The search looks for the pressure that brings the volume per atom of Na2La2SbCl5 (I4/mmm) to 32.11 Å³ within 0.40 Å³, using SevenNet-l3i5+D3(BJ) calculations in SevenNet 0.13.0. Runs are possible only at 0, 2, 4, 6 and 8 GPa.

The first run, at 4 GPa, gives 29.44 Å³. It is known that pressure lowers the volume per atom. As the value so far is too low, 2 GPa is chosen next and yields 30.99 Å³.

Drawing a straight line through the last two runs puts the target at about 0.6 GPa. The run at 0 GPa, nearest to it, gives 32.95 Å³. No setting meets the tolerance. 0 GPa and 2 GPa are neighbours whose results bracket 32.11 Å³, and the closer of the two is 0 GPa at 32.95 Å³. Linear interpolation places the target near 0.9 GPa.

The table below lists all runs described above, in the order in which they were made.

<table>
<tr><th>pressure (GPa)</th><th>volume per atom (Å³)</th></tr>
<tr><td>4</td><td>29.44</td></tr>
<tr><td>2</td><td>30.99</td></tr>
<tr><td>0</td><td>32.95</td></tr>
</table>